This section looks for a minimum direct gap of 4.617 eV among 11 crystals of space group R3m, with a tolerance of 0.090 eV. Calculations use revPBE in ABINIT and are done one by one. Before these calculations, all structures had been relaxed with PBE.

The candidates and their known mean atomic mass are listed here.

```
candidate  mean atomic mass (u)
ZnCdSeS                   72.21
ZrSi3O8                   25.29
GaAlAs2                   61.64
ZnHgSeS                   94.25
Cd2SeS                    83.96
Si4SnC5                   29.11
Si3Ge                     39.22
Al2AsP                    39.96
HfTiPb2O6                 73.68
MgZnSeS                   50.18
InBN2                     38.41
```

For crystals of space group R3m, a higher mean atomic mass mostly goes with a smaller minimum direct gap. The choice of candidate follows this.

The search begins with Si3Ge. The calculated minimum direct gap is 1.078 eV. The value is below the target, so we pick a lower mean atomic mass. ZrSi3O8 has 25.29 u and gives 4.672 eV. That is within the tolerance, so this crystal is the one sought. The search took two runs.